Question: at which pressure does the lattice parameter b of AlB3N4 (Imm2) reach 13.03 Å, within 0.05 Å? We answer it with calculations using r2SCAN+D3(BJ) in VASP 6.6.1. The available settings are 0, 1, 2 and 4 GPa. There are no runs at any other setting.

At 4 GPa, the result is 12.33 Å. The value so far is too low. Since pressure usually shortens the lattice parameters, the next setting to try is 2 GPa, on the side that this points to. It gives 12.74 Å. A straight line through the last two runs reaches the target at about 0.6 GPa. The nearest available setting is 1 GPa, which gives 13.01 Å. Inside the tolerance. The search finishes after three runs.